To find the pressure that gives WMoN2 (P3m1) a mean nearest-neighbour distance of 2.1437 Å (within 0.0006 Å), I ran UPET with PET-MAD-S 1.6 at several settings. We can only run it at 0, 2, 4 and 6 GPa.

The starting point was 2 GPa, which gave 2.1474 Å. The value so far is too high. We know that pressure usually brings the atoms closer together. So I tried 6 GPa next. It gives 2.1401 Å. From the last two runs, a linear estimate gives roughly 4.0 GPa. So I ran 4 GPa, the nearest setting. That gave 2.1437 Å. This lies within the tolerance of the target. The search took three runs.